## Search over strain along [001] under uniaxial stress for a target maximum zone-centre phonon frequency without LO shift in Sc2InN3 (I4/mmm)

This search looks for the strain along [001] under uniaxial stress at which Sc2InN3 (I4/mmm) has a maximum zone-centre phonon frequency without LO shift of 528.18 cm⁻¹, within 3.00 cm⁻¹. Each run uses SevenNet-0 in SevenNet. Runs are available only at -2.25, -1.5, -0.75 and 0 %.

The search starts at 0 %. The result is 511.57 cm⁻¹. The starting setting was the most extreme one available. Its value fell short of the target. Settings on the far side do not exist, so the search moved the other way. With −0.75 %, the value is 528.37 cm⁻¹. This is within the tolerance of the target, so the search stops.